Using LDA in VASP 6.6.1, we go through 11 crystals that contain carbon one by one, looking for a band gap of 1.71 eV within 0.07 eV. The crystal structures used here had been relaxed beforehand with PBE.

We already have the mean atomic mass for all candidates, as listed below.

| candidate | structure | mean atomic mass (u) |
|---|---|---|
| Ge3C | R3m | 57 |
| Si4GeSnC4 | Cm | 35 |
| NiCO3 | R-3c | 24 |
| SiGe3C2S2O2 | P1 | 37 |
| SiC | P3m1 | 20 |
| Si8Ge2SnC | Cm | 42 |
| TiSiC2 | Cm | 25 |
| SnC | P3m1 | 65 |
| Mn6Cu2CO | P4/mmm | 48 |
| TiSi3C4 | P3m1 | 23 |
| Ti3GeC2 | P6_3/mmc | 40 |

Past results for crystals that contain carbon point the way: a higher mean atomic mass has mostly come with a smaller band gap, and the choice follows from that.

1. We start with Ti3GeC2, which gives a band gap of 0.00 eV.
2. Too low a value calls for a lower mean atomic mass. The candidate SiC, with 20 u, is calculated next and gives 1.70 eV.

This is the crystal we were looking for, so the search stops here.